Screening single layers for a target ionisation energy

Using PBE+D4 in VASP 6.6.1, candidates from 11 single layers are calculated in turn to find an ionisation energy of 6.477 eV, within 0.030 eV. Before these runs, all structures were relaxed using PBE.

Known band gap of the candidates, taken from earlier calculations:

```
candidate  band gap (eV)
MgCd3I8            2.403
MgI2               3.640
CdI2               2.477
Ga2SeS             2.004
MgCdI4             2.304
Bi4Te3O3           0.499
Mg3CdI8            2.437
GaSe               1.792
GaS                2.334
Bi4Te3Se3          0.860
Bi4Te3S3           0.918
```

The choice follows earlier results for single layers: those with a larger band gap mostly have a higher ionisation energy as well.

1. A first calculation for MgCdI4 gives 6.378 eV.
2. Since the value is too low, CdI2 is tried next for its larger band gap of 2.477 eV. It gives 6.418 eV.
3. That is below the target, so the next candidate should have a larger band gap: MgI2, whose band gap is 3.640 eV. It gives 6.469 eV.

The search ends here, with this crystal as the answer.